This section looks for one among 11 arsenic-doped crystals with a change in volume per atom of 0.890 %, within 0.200 %. Candidates are calculated one at a time with HSE06 in the unnamed plane-wave code. Below, the distance to the site's neighbours of each candidate is given. All values stem from earlier calculations.

```
candidate   crystal structure                      defect  mean distance to neighbours (Å)
Ta3S5                      P1  As-doped, cell of 32 atoms                            2.576
Nb2WSi3C6                P3m1  As-doped, cell of 48 atoms                            2.225
SrPdP                P6_3/mmc  As-doped, cell of 24 atoms                            2.479
Ni2SiO4                spinel  As-doped, cell of 56 atoms                            1.836
LaAlO3                   R-3c  As-doped, cell of 40 atoms                            2.067
In                     I4/mmm  As-doped, cell of 32 atoms                            3.282
Pt2Si3               P6_3/mmc  As-doped, cell of 40 atoms                            2.671
BaAl2Se2S2               Cccm  As-doped, cell of 28 atoms                            2.450
PbTiO3                   P4mm  As-doped, cell of 30 atoms                            2.379
LaNiAuSn2                Cmme  As-doped, cell of 30 atoms                            2.657
FeSi                CsCl type  As-doped, cell of 32 atoms                            2.383
```

Among arsenic-doped crystals, the distance to the site's neighbours and the change in volume per atom mostly move in opposite directions. So a larger distance to the site's neighbours points to a smaller change in volume per atom. This guides the next choice.

1. As-doped Pt2Si3 is the first candidate. Its change in volume per atom is 0.618 %.
2. The value is too low. So the search moves to a smaller distance to the site's neighbours. The next candidate is As-doped Ta3S5 (2.576 Å), which gives 0.397 %.
3. The result for As-doped Ta3S5 goes the wrong way. The distance to the site's neighbours is therefore not the only factor. The search continues. Since the value was below the target, the search moved to a smaller distance to the site's neighbours with As-doped SrPdP, at 2.479 Å, which gave 0.998 %.

So this crystal meets the target of 0.890 %. The search stops.